## Looking through crystals that contain titanium for a target maximum zone-centre phonon frequency without LO shift

Which of 16 crystals that contain titanium has a maximum zone-centre phonon frequency without LO shift of 547.44 cm⁻¹, within 20.00 cm⁻¹? We calculate the maximum zone-centre phonon frequency without LO shift with PET-OMAD-S in UPET 0.3.1, one candidate at a time.

The bulk modulus of each candidate is known from earlier calculations and is listed below.

\begin{tabular}{lr}
\hline
candidate & bulk modulus (GPa) \\
\hline
HfTiN2 (Pmmn) & 262.0 \\
TiNbMo2 (F-43m) & 188.1 \\
ZrTi3Si2Ge2 (Pm) & 135.0 \\
TiTa2NbC4 (R3m) & 277.6 \\
PbTiO3 (P4mm) & 75.6 \\
Ba2HfTiO6 (Fm-3m) & 164.8 \\
Ti3Sb (Pm-3n) & 110.8 \\
TiWCN (R3m) & 291.6 \\
TiTa2Al8Mo (Imm2) & 128.1 \\
ZrHfTiN3 (P3m1) & 248.1 \\
Hf2TiC3 (Immm) & 230.4 \\
Ti2TaSi6 (C222) & 151.2 \\
TiRuWC (P-6m2) & 261.8 \\
TiNbC (R3m) & 165.1 \\
HfTiMo2C4 (C2/m) & 273.1 \\
TiMo3 (R-3m) & 217.5 \\
\hline
\end{tabular}

For crystals that contain titanium, a higher bulk modulus has mostly gone together with a higher maximum zone-centre phonon frequency without LO shift in earlier results, and this helps us decide which candidate to try.

A first calculation for TiMo3 gives 280.21 cm⁻¹.

The value falls short of the target, so we go to a higher bulk modulus. For TiWCN (bulk modulus 291.6 GPa), the result is 717.78 cm⁻¹.

From a linear estimate, a bulk modulus of about 262.8 GPa should hit the target. Of the remaining crystals, HfTiN2 is closest at 262.0 GPa, and its result is 580.21 cm⁻¹.

Drawing a straight line through the previous two points, the target should be near a bulk modulus of 254.9 GPa. The nearest remaining candidate is ZrHfTiN3, at 248.1 GPa, which gives 558.49 cm⁻¹.

This result meets the tolerance, so this crystal is the one we wanted.